At which biaxial strain in its plane does the minimum direct gap of SnS2 (single layer) come to 2.617 eV, within 0.005 eV? This is answered with HSE06@PBE in GPAW 26.7.0. The crystal structures had been relaxed with r2SCAN before these calculations. Runs are available only at 0, +1.5, +3 and +4.5 %.

The first run, at +3 %, gives 2.651 eV. This lies above the target. To find the direction, a second run is made at 0 %. The result is 2.708 eV. A straight line through the last two points crosses the target at about +4.8 %. The run at +4.5 %, the nearest setting, gives 2.618 eV. That is within the tolerance, so no further run is needed.